## The mean nearest-neighbour distance of Si2Ge (Imm2) as a function of biaxial strain in the (001) plane

I looked for the biaxial strain in the (001) plane at which Si2Ge (Imm2) has a mean nearest-neighbour distance of 2.346 Å, allowing 0.001 Å either way, and used LDA in CP2K 2026.2 for every run. The available settings are -0.8, 0, +0.8 and +1.6 %. No runs are possible between or beyond these values.

I started at -0.8 %, which gave 2.338 Å.

At this point the result was too low. It is known that stretching a crystal usually moves its atoms apart, and that told me which side to search on. The next setting was 0 %, with a result of 2.346 Å.

Since this lies within the tolerance, no further runs were needed. The search took two runs in total.